A crystal with a target band gap from a set of crystals that contain hydrogen

We screen 8 crystals that contain hydrogen for a band gap of 0.56 eV, within 0.08 eV, calculating one candidate after another with PBE+D3(BJ) in GPAW.

The table lists the formation energy of the candidates, taken from earlier calculations.

| candidate | structure | formation energy (eV/atom) |
|---|---|---|
| AsTe3H | R-3 | 0.2456 |
| LuAgH2F2 | R3m | -1.4856 |
| AsHSe3 | R-3 | 0.2269 |
| Na3HI2 | P4/mmm | -0.9772 |
| CaScH2N | P-6m2 | -0.5014 |
| Ag2PH2Cl | Pm | 0.1270 |
| ScHS2 | Cmc2_1 | -1.3502 |
| NiSnH3 | Cmcm | 0.1233 |

For crystals that contain hydrogen, earlier results show that a higher formation energy mostly goes with a smaller band gap, and the choice of candidates follows this.

The search begins with Na3HI2, at 3.74 eV.

The value is above the target. A candidate with a higher formation energy, AsTe3H at 0.2456 eV/atom, gives 0.00 eV.

By a straight line through the two latest results, the target lies near a formation energy of 0.0625 eV/atom. NiSnH3, at 0.1233 eV/atom, is nearest and gives 0.00 eV.

The result is too low. Next is CaScH2N, whose formation energy is lower (-0.5014 eV/atom), giving 0.60 eV.

The result is within tolerance, and the search ends with this crystal after four runs.